Which biaxial strain in the (0001) plane brings the density of NbW2MoS8 (P3m1) to its target value

For NbW2MoS8 (P3m1) we set out to find the biaxial strain in the (0001) plane at which its density reaches 6.494 g/cm³, within 0.020 g/cm³, by calculation with PBE+D3(BJ) in GPAW 26.7.0. Our runs are restricted to -1, 0, +1 and +2 %, which means any answer must come from among these points.

The search opened with a run at +1 %, which gave 6.278 g/cm³.

Since stretching a crystal usually lowers its density, and the value found so far was too low, the search shifted to 0 %, where the result was 6.386 g/cm³.

Drawing a straight line through the two most recent results puts the target near -1.0 %. We therefore chose -1 %, which is as close as the settings allow, and found 6.496 g/cm³.

The result matches the target of 6.494 g/cm³ within the tolerance, and with three runs made the search was finished.